The volume per atom of CdCu2GeTe4 (Fmm2) is to be brought to 32.1 Å³, within 0.2 Å³. The required share of Cu replaced by Ag is found by runs with r2SCAN, done in GPAW 26.7.0. No settings other than 0, 25, 50, 75 and 100 % can be used for the runs.

The search is started at 0 %. The result is 28.5 Å³. Too low a value was returned by the first run. That run had been made at an extreme setting. For this reason the remaining candidates all lie on one side, and 50 % is taken next. The result is 30.2 Å³. The last change helped, but not enough. So the search goes further, to 75 %. There, 31.1 Å³ is found. Moving on in the same direction, 100 % is tried. It gives 32.1 Å³. The target of 32.1 Å³ is therefore reached within the tolerance. The search stops here.